Finding a wanted formation energy among crystals that contain barium

We search 12 crystals that contain barium for one with a formation energy of −3.0231 eV/atom to within 0.1000 eV/atom, running PBE calculations in the unnamed plane-wave code one candidate at a time. From earlier calculations we already know the mean nearest-neighbour distance of each candidate:

| candidate | mean nearest-neighbour distance (Å) |
|---|---|
| BaSrZrSnO6 (F-43m) | 2.253 |
| Ba2VPO6 (P4/mmm) | 2.039 |
| BaPbO3 (cubic perovskite) | 2.355 |
| Ba2NbRuO6 (Fm-3m) | 2.191 |
| Ba3Ca3GaBiO2 (P-4m2) | 2.728 |
| Ba2MnO3 (C2/c) | 2.244 |
| BaSi2 (CdI2 type) | 2.735 |
| BaEuSi4 (P-3m1) | 2.664 |
| BaSrTiRuO6 (P4_2/mmc) | 2.139 |
| BaCaCd4Sb4 (P2/m) | 3.000 |
| BaCaTi2O6 (R3m) | 2.014 |
| BaTiO3 (R3m) | 2.052 |

For crystals that contain barium, earlier results suggest a simple guide: a larger mean nearest-neighbour distance usually comes with a higher formation energy. For Ba2VPO6, the first candidate, we obtain −2.2601 eV/atom. Since the result is above the target, we pick a crystal with a smaller mean nearest-neighbour distance, namely BaCaTi2O6 (2.014 Å). It gives −3.0790 eV/atom. That matches the target of −3.0231 eV/atom, so this is the crystal we were looking for, found after two runs.